Tuning the density of Sc (hcp) by strain along [0001] under uniaxial stress

For Sc (hcp), the strain along [0001] under uniaxial stress is sought at which the density equals 3.046 g/cm³ to within 0.006 g/cm³. The runs use r2SCAN in the unnamed code. Calculations can be done at -4.5, -3, -1.5 and 0 % and at no other setting.

Starting at 0 %, the result is 3.001 g/cm³. It is known that stretching a crystal usually lowers its density. With the current value too low, the search continues at −3 %, which yields 3.057 g/cm³. The results at −3 % and 0 % enclose the target. The next run is therefore at −1.5 %, between them, and yields 3.029 g/cm³. No available setting meets the target. The target of 3.046 g/cm³ falls between the results of the neighbours −3 % and −1.5 %, neither of which is close enough, and the nearer one is −3 % at 3.057 g/cm³. Linear interpolation places the target at about −2.4 %.